Locating the wanted effective electron mass among crystals that contain bismuth

Goal: an effective electron mass of 0.236 mₑ, within 0.006 mₑ, among 9 crystals that contain bismuth. One candidate per run, calculated with PBE+D3(BJ) in Quantum ESPRESSO. The following band gaps come from earlier calculations on the candidates.

| candidate | structure | band gap (eV) |
|---|---|---|
| BiSeI | Pnma | 1.46 |
| InBi3Se3S3 | R3m | 0.46 |
| Bi3SbTe3S3 | Pm | 0.36 |
| BiSeCl | Pnma | 1.65 |
| BiSbBr2O2 | Imma | 1.65 |
| Bi3SbBr4O4 | I4mm | 1.67 |
| BiSbI3Cl3 | P3 | 2.20 |
| PbBi6S10 | R-3m | 0.56 |
| Bi4Sb4TeSe6S5 | Pm | 0.35 |

Earlier results for crystals that contain bismuth indicate that those with a larger band gap mostly have a larger effective electron mass, and the search uses this.

The first candidate is Bi3SbBr4O4, with an effective electron mass of 0.394 mₑ. Since the value is too high, the next candidate is InBi3Se3S3, whose band gap is smaller (0.46 eV). Result: 0.180 mₑ. The linear estimate from the last two results is a band gap of about 0.78 eV. The closest candidate left is PbBi6S10, at 0.56 eV, which gives 0.232 mₑ. The search stops here, since this crystal matches 0.236 mₑ.